Using LAMMPS 22 Jul 2025 with rigid-ion Morse, the search determines the pressure at which the mean nearest-neighbour distance of Sr2TiO4 (I4/mmm) equals 2.108 Å, within a tolerance of 0.002 Å. Runs are possible only at the following settings: 0, 2, 4, 6 and 8 GPa.

At 0 GPa, the starting point, the result is 2.120 Å. It is known that pressure usually brings the atoms closer together. With the value so far too high, the workflow continues on the side this indicates and calculates 4 GPa, which yields 2.098 Å.

Following a straight line through the previous two runs, the target should lie near 2.2 GPa. The nearest setting that can be used is 2 GPa, and it yields 2.108 Å. The value is close enough to the target, and the workflow ends the search at this point.

The following table gathers the runs from the preceding steps, kept in the order in which they were made.

| pressure (GPa) | mean nearest-neighbour distance (Å) |
|---|---|
| 0 | 2.120 |
| 4 | 2.098 |
| 2 | 2.108 |